The question in this section is which of 11 crystals that contain palladium has a Young's modulus of 87.4 GPa, to within 5.0 GPa. The Young's modulus was calculated one candidate at a time with SevenNet-0 in SevenNet 0.13.0.

The table below lists the formation energy of each candidate, taken from earlier calculations.

| candidate | formation energy (eV/atom) |
|---|---|
| Pd3Pt (Cu3Au type) | -0.02 |
| HfPd5 (F-43m) | -0.46 |
| K4AuPd3Pb4 (C222) | -0.22 |
| FeCoNiPd (Pmmm) | 0.03 |
| Fe2PdPt (Cmmm) | -0.17 |
| MnFeNiPd (P4mm) | 0.07 |
| MnNi2Pd3Ge3 (Amm2) | -0.33 |
| Ni2PdPt (I4/mmm) | -0.05 |
| CoNi2Pd (I4/mmm) | 0.09 |
| Co3PdIr (P2/m) | 0.11 |
| Ni2PdPt (Pmmm) | -0.04 |

Among crystals that contain palladium, previous results show that the Young's modulus is mostly higher where the formation energy is higher, so the choice was guided by the formation energy.

The search started with Fe2PdPt, giving a Young's modulus of 155.1 GPa. Since the result is too high, I moved to HfPd5, whose formation energy is lower at -0.46 eV/atom, and this gives 89.0 GPa. This meets the target: HfPd5 gives 89.0 GPa, after two runs altogether.